At which biaxial strain in the (0001) plane does the density of LiOsO3 (R-3c) reach 8.05 g/cm³, within 0.01 g/cm³? We answer this with PBE calculations in Quantum ESPRESSO. Our choice is restricted to -1.5, -0.75, 0, +0.75 and +1.5 %, because these are the only settings at which a run can be done.

Our first calculation is at +1.5 %. It gives 7.99 g/cm³. The value so far is too low. Since stretching a crystal usually lowers its density, the next run uses 0 %, which gives 8.10 g/cm³.

Drawing a straight line through the last two points, we expect the target at about +0.68 %. At +0.75 %, the nearest setting we can use, the result is 8.05 g/cm³. This is close enough to 8.05 g/cm³, so the search is complete after three runs.